This search covers 14 films that contain strontium. The goal is a surface energy of 0.566 J/m² within 0.020 J/m², and candidates are calculated one after another using SevenNet-l3i5 in SevenNet. From earlier calculations, the mean nearest-neighbour distance of each candidate is already known:

```
candidate         crystal structure    film  mean nearest-neighbour distance (Å)
BaSrTiO4(100)                  I4mm   5.9 Å                                2.154
SrZnAlSi2(11-20)               P3m1   6.2 Å                                2.562
SrSe(110)                 rock salt  13.2 Å                                3.060
SrAuSi3(100)                   I4mm   6.7 Å                                2.620
Sr3Ca(111)               Cu3Au type   3.4 Å                                4.169
SrVN2(010)                   P2_1/c   7.3 Å                                1.962
SrTiO3(100)                  I4/mcm   5.6 Å                                1.976
SrSi(001)                      Cmcm   8.1 Å                                2.816
SrNi2Ge2(100)                I4/mmm   4.1 Å                                2.457
Sr2ZrHfO6(100)                 I4/m   8.7 Å                                2.133
Sr2ScVO6(100)                  I4/m   8.3 Å                                1.996
SrMgF4(010)                  Cmc2_1  14.7 Å                                2.070
Ba2Sr2P2O(100)               I4/mmm  12.1 Å                                2.823
BaSrNF(11-20)                   R3m   5.8 Å                                2.470
```

We rely on a trend seen earlier for films that contain strontium: where the mean nearest-neighbour distance is larger, the surface energy is mostly lower. This helps decide which candidate comes next.

The calculation for SrVN2(010), our first candidate, returns 0.899 J/m². That is above the target, so the next candidate should have a larger mean nearest-neighbour distance: SrSi(001), whose mean nearest-neighbour distance is 2.816 Å. It gives 0.595 J/m². The last two results, joined by a straight line, indicate a mean nearest-neighbour distance of about 2.897 Å. The next candidate is therefore Ba2Sr2P2O(100), whose mean nearest-neighbour distance of 2.823 Å is closest, and the calculation gives 0.568 J/m². This is close enough to the target, and the search among the candidates ends here after three runs.